Which strain along [11-20] under uniaxial stress puts the volume per atom of BaSrTe2 (R-3m) at 41.0 Å³, within 0.1 Å³? Calculations with MACE-MPA-0 in MACE settle it. Runs are only available at -1.5, 0, +1.5 and +3 %.

The first run, at -1.5 %, gives 40.7 Å³. The value is too low, and since stretching a crystal usually gives it more volume, the next run uses 0 %. It gives 41.0 Å³. So the answer is 0 %, giving 41.0 Å³ for a target of 41.0 Å³, found in two runs.